Finding the share of P replaced by Br that gives AlP (zinc blende) a target lattice parameter a

At which share of P replaced by Br does the lattice parameter a of AlP (zinc blende) reach 5.476 Å, within 0.003 Å? I answer this with r2SCAN+D3(BJ) calculations in the unnamed code. My calculations cover 0, 3.7, 6.25 and 12.5 % and nothing else.

My first run is at 0 % and yields 5.456 Å. The first run uses the setting at one end of the range and gives a value that is too low. Only settings on one side remain, so 3.7 % comes next. It gives 5.467 Å. From a straight line through the last two points, the target should lie at about 6.7 %. The closest setting I can use is 6.25 %, and it gives 5.477 Å. It meets the target of 5.476 Å within the tolerance, so I made no further runs.